The target is an in-plane stress of 1.5 GPa for NbW2MoSe8 (Pmm2). A deviation of up to 0.3 GPa is acceptable. We change the biaxial strain in the (010) plane and calculate with r2SCAN+D3(BJ) in VASP 6.6.1. Keep in mind that only a few settings are available. They are -1.5, -0.75, +0.75 and +1.5 %.

At +1.5 %, the first calculation yields 3.2 GPa. The current value is too high. Here the physics helps, since more stretching needs more tensile stress. The next setting is therefore +0.75 %. It gives 1.6 GPa. This result is within the tolerance. No more runs are needed.